# Finding a crystal with a chosen band gap among crystals that contain oxygen

For a set of 13 crystals that contain oxygen, the task is to find one with a band gap of 1.1 eV, within 0.2 eV. Candidates are calculated one by one with PBE+D3(BJ) in VASP. The calculations used crystal structures that had been relaxed beforehand with r2SCAN. Below, the table lists the mean atomic mass of each candidate, which is already known.

```
candidate             mean atomic mass (u)
SiO2 (P6_3/mmc)                       20.0
MgZn2CdSi2O8 (C2/m)                   32.3
MgGa2O4 (Imma)                        32.5
Mg4ZnCdO6 (Pm)                        30.9
SrBiIO2 (Cmcm)                        91.1
MgZnSiO4 (Imma)                       26.0
Sr6GaBiO2 (P4/mmm)                    83.6
LaLuAl2O6 (P-3m1)                     46.4
Ba3Sr3GaBiO2 (P-4m2)                  98.6
In2O3 (R-3c)                          55.5
KSrCO3F (P-6m2)                       29.4
KSi2BO6 (P2_12_12_1)                  20.2
MgSiO3 (P2_1/c)                       20.1
```

Earlier results for crystals that contain oxygen show that those with a higher mean atomic mass mostly have a smaller band gap. This was used to guide the choice of the next candidate.

For the first candidate, MgGa2O4, the result is 2.8 eV. The value lies above the target. The next candidate, In2O3, has a higher mean atomic mass of 55.5 u and gives 1.2 eV. The result matches the target of 1.1 eV within the tolerance, so this crystal is the one sought.